For LiBi (P4/mmm), we vary the pressure and calculate the Fermi velocity with PBEsol in VASP until it meets 14.34 ×10⁵ m/s, within 0.06 ×10⁵ m/s. The available runs cover 0, 1, 2 and 4 GPa and no other settings.

At 0 GPa, the first calculation yields 13.75 ×10⁵ m/s. The opening run at the extreme setting falls short of the target. This leaves settings on one side only, and 2 GPa comes next, with a result of 14.48 ×10⁵ m/s. The next run goes to 1 GPa, inside the interval from 0 GPa to 2 GPa that contains the target. It returns 14.16 ×10⁵ m/s. Both neighbouring settings, 1 GPa and 2 GPa, miss the tolerance, although their results lie on either side of the target of 14.34 ×10⁵ m/s. Of the two, 2 GPa is closer, with 14.48 ×10⁵ m/s. A linear estimate puts the target at about 1.6 GPa.